At which share of Hf replaced by Zr does the mean nearest-neighbour distance of HfN (rock salt) attain 2.300 Å, within a tolerance of 0.001 Å? This question is addressed by PBE calculations in Quantum ESPRESSO. The available runs are restricted to settings of 0, 25, 50, 75 and 100 %.

An initial calculation at 25 % yields 2.279 Å.

The first value is below the target, and a single point cannot show the trend. A run at 50 % therefore follows, giving 2.286 Å.

From a linear estimate through the last two points, the target is expected near 100 %. We therefore run at 100 %, the closest available setting, and obtain 2.300 Å.

The result agrees with the target of 2.300 Å within the tolerance, which concludes the search.